### Target effective electron mass: a search through crystals of space group C222

Goal: among 13 crystals of space group C222, a crystal with an effective electron mass of 0.538 mₑ (within 0.030 mₑ). Each candidate was run singly with PBEsol in Quantum ESPRESSO 7.5. Earlier calculations had given the minimum direct gap for every candidate. These values are listed below.

| candidate | minimum direct gap (eV) |
|---|---|
| ZrSi2O6 | 5.33 |
| In6AsP5 | 0.39 |
| Zr2HfTiO8 | 3.06 |
| ZrTi3O8 | 2.26 |
| HfSn3O8 | 2.49 |
| TiGe2O6 | 4.18 |
| Zr3HfO8 | 4.06 |
| MgZn5O6 | 1.03 |
| Y2Sc5InN8 | 0.40 |
| GeC2O6 | 4.31 |
| ZrHf2TiO8 | 3.01 |
| ZrGe2O6 | 4.30 |
| Al6AsP5 | 1.40 |

For crystals of space group C222, earlier results showed minimum direct gap and effective electron mass rising together: where the minimum direct gap was larger, the effective electron mass was mostly larger as well. The candidates were chosen accordingly.

1. A first calculation on TiGe2O6 gave an effective electron mass of 1.820 mₑ.
2. Result too high. Moved to a smaller minimum direct gap with In6AsP5 (0.39 eV): 0.031 mₑ.
3. Linear estimate from the last two results: target at a minimum direct gap of about 1.46 eV. Closest remaining candidate was Al6AsP5 (1.40 eV). Result: 0.309 mₑ.
4. The last two results, joined by a straight line, placed the target near a minimum direct gap of 2.23 eV. The nearest candidate left, ZrTi3O8 at 2.26 eV, was run next and gave 0.638 mₑ.

Stopped the search after four runs. The results and the search rule placed the minimum direct gap of the wanted crystal between 1.40 eV and 2.26 eV. No remaining candidate had a minimum direct gap in that range. The closest was ZrTi3O8, with 0.638 mₑ.